Runs at different values of the pressure were performed with PBEsol in the unnamed code in order to bring the lattice parameter c of Al3Pt2 (P-3m1) to 5.105 Å, within 0.007 Å. Runs are possible at 0, 5, 10 and 20 GPa only, and no other settings were considered.

The search is started at 0 GPa, which yields 5.183 Å. Because pressure usually shortens the lattice parameters, and the current value is too high, the search was moved to 10 GPa. There, 5.102 Å was obtained. This is within the tolerance of the target, 5.105 Å, and the search was ended after two runs. The setting that would give exactly 5.105 Å is estimated by interpolation to be about 9.63 GPa.